The question was which of 10 crystals of space group P-3m1 that contain tin has a maximum zone-centre phonon frequency without LO shift of 229.2 cm⁻¹, within 4.0 cm⁻¹. We calculated the maximum zone-centre phonon frequency without LO shift for one candidate at a time with PBEsol in VASP 6.6.1. From earlier calculations we had the following values of volume per atom for the candidates.

| candidate | volume per atom (Å³) |
|---|---|
| SrSn2P2 | 26.2 |
| Sn3TeSe2 | 27.8 |
| AgSn | 21.4 |
| CoAgSn2 | 19.1 |
| BaSn2 | 34.6 |
| NiSn2 | 19.8 |
| Li2SnN2 | 10.0 |
| CoAuSn2 | 18.9 |
| CoCuSn2 | 17.3 |
| NiAgSn2 | 19.3 |

For crystals of space group P-3m1 that contain tin, earlier results indicated that the maximum zone-centre phonon frequency without LO shift is mostly lower where the volume per atom is larger. The choice was guided by this.

The search began with NiAgSn2. Its maximum zone-centre phonon frequency without LO shift was 215.8 cm⁻¹. The result fell short of the target, so we went to CoAuSn2, whose volume per atom of 18.9 Å³ is smaller. It gave 230.1 cm⁻¹. It was within the tolerance, so this crystal was the one sought and the search stopped.